## Finding the biaxial strain in the (110) plane at which Fe2Co3Ni3 (P4mm) reached a chosen density

The aim of this part was to find the biaxial strain in the (110) plane at which the density of Fe2Co3Ni3 (P4mm) reached 8.123 g/cm³, within 0.030 g/cm³. To answer this, calculations were run with EAM in LAMMPS. We were able to run the calculations at 0, +1.5, +3 and +4.5 % and at no other settings.

The first setting tried was 0 %, and the result was 8.628 g/cm³. At this point the value was too high. From physics, stretching a crystal usually lowers its density. Following this, +3 % was run next and gave 8.283 g/cm³. A straight line through the last two runs reached the target at about +4.4 %. The nearest available setting was +4.5 %, which gave 8.102 g/cm³. This was within the tolerance of the target, so the search ended.